### Candidates for a given minimum optical phonon frequency among crystals of the CdI2 type

The question addressed is which of 10 crystals of the CdI2 type has a minimum optical phonon frequency of 148.4 cm⁻¹, within 6.0 cm⁻¹. The minimum optical phonon frequency is calculated one candidate at a time with rev-vdW-DF2 in CP2K.

The mean nearest-neighbour distance of each candidate, as known from earlier calculations, is listed in the following table.

| candidate | mean nearest-neighbour distance (Å) |
|---|---|
| TiS2 | 2.4234 |
| Al2Ni | 2.4703 |
| BaGe2 | 2.8850 |
| IrSe2 | 2.5070 |
| HfTe2 | 2.8976 |
| VS2 | 2.3488 |
| PtS2 | 2.4124 |
| Ta2C | 2.1850 |
| BaSn2 | 3.1788 |
| PtTe2 | 2.7447 |

For crystals of the CdI2 type, it is known from earlier results that a larger mean nearest-neighbour distance mostly goes with a lower minimum optical phonon frequency. Candidates are chosen with this in mind. A first calculation was made for Al2Ni, giving 165.7 cm⁻¹. That is too high, so the next candidate should have a larger mean nearest-neighbour distance: IrSe2, with a mean nearest-neighbour distance of 2.5070 Å. It gives 149.7 cm⁻¹. This is the crystal that was looked for, and no further candidates are examined. In total, two runs were required.